# Screening films that contain phosphorus by net spin moment per atom

We look for a crystal among 10 films that contain phosphorus whose net spin moment per atom is 0.82 μB, within 0.04 μB. The net spin moment per atom is calculated with PBEsol, using VASP 6.6.1, for one candidate after the other. From earlier calculations, the candidates have the following values of mean nearest-neighbour distance.

\begin{tabular}{lrrr}
\hline
candidate & crystal structure & film & mean nearest-neighbour distance (Å) \\
\hline
FeCo2WP2(100) & Pmn2\_1 & 5.4 Å & 2.22 \\
SrMn2P2(11-20) & P-3m1 & 5.7 Å & 2.37 \\
Ce2AsP(11-20) & R-3m & 4.1 Å & 2.73 \\
SrCo2P2(101) & I4/mmm & 10.6 Å & 2.33 \\
VNiP(110) & half-Heusler & 9.5 Å & 2.28 \\
CeRuPO(100) & P4/nmm & 4.0 Å & 2.22 \\
GdZr2P3(001) & – & 8 Å, Zr at the surface & 2.64 \\
GdY2P3(001) & – & 8 Å, Y at the surface & 2.78 \\
CsMn2P2(101) & I4/mmm & 7.3 Å & 2.48 \\
Co10B3P2(101) & – & 8 Å, P at the surface & 2.07 \\
\hline
\end{tabular}

For films that contain phosphorus, a larger mean nearest-neighbour distance has mostly gone together with a larger net spin moment per atom in earlier results, and this helps us decide which candidate to try.

First, we calculate SrCo2P2(101). The result is 0.00 μB. The value lies below the target. We therefore choose a crystal with a larger mean nearest-neighbour distance, namely GdY2P3(001) (2.78 Å), which gives 1.17 μB. The linear estimate from the last two results is a mean nearest-neighbour distance of about 2.65 Å. The closest remaining candidate is GdZr2P3(001), with 2.64 Å, and it yields 1.15 μB. The value lies above the target. We therefore choose a crystal with a smaller mean nearest-neighbour distance, namely CsMn2P2(101) (2.48 Å), which gives 0.97 μB. Drawing a straight line through the previous two points, the target should be near a mean nearest-neighbour distance of 2.35 Å. The nearest remaining candidate is SrMn2P2(11-20), at 2.37 Å, which gives 0.96 μB. The search ends without finding the crystal. As the rule guiding the search and the results so far suggest, its mean nearest-neighbour distance should be between 2.33 Å and 2.37 Å. No candidate that has not yet been tried lies in this interval. Of the crystals computed, SrMn2P2(11-20) gave the closest value, 0.96 μB.